Selection by work function from films that contain nitrogen

This section searches 13 films that contain nitrogen for a work function of 3.249 eV ± 0.070 eV. Calculations use PBE in VASP 6.6.1, one candidate at a time.

The mean nearest-neighbour distance of each candidate is known from earlier calculations:

```
candidate,crystal structure,film,mean nearest-neighbour distance (Å)
VN(11-20),WC type,6.9 Å,1.99
Ti2N(100),rutile,9.9 Å,2.05
NbMoN2(11-20),P-6m2,7.4 Å,2.09
TiN(110),–,"9 Å, Ti at the surface",2.05
Fe2NiNO(110),I4mm,5.9 Å,1.90
GaAlN2(11-20),R-3m,4.4 Å,2.03
TaWN2(11-20),P-6m2,4.4 Å,2.11
HfTi2N3(10-10),P-3m1,5.4 Å,1.96
TaNbN2(010),–,"12 Å, N at the surface",2.03
Hf2CN(110),P4/mmm,4.6 Å,2.21
TiNbN2(11-20),P-6m2,7.3 Å,2.08
HfTiCN(110),P4/mmm,9.0 Å,2.15
Hf2TiN3(010),Immm,8.9 Å,2.14
```

Among films that contain nitrogen, a larger mean nearest-neighbour distance has mostly gone with a smaller work function in earlier results, and the search uses this.

The first candidate is GaAlN2(11-20). Its work function is 4.529 eV. Since the value is above the target, Hf2CN(110) is chosen for its larger mean nearest-neighbour distance (2.21 Å). Result: 2.644 eV. Fitting a straight line to the last two points gives a mean nearest-neighbour distance of about 2.15 Å. HfTiCN(110), at 2.15 Å, is the nearest match left. It yields 3.217 eV. Search complete: this crystal meets 3.249 eV.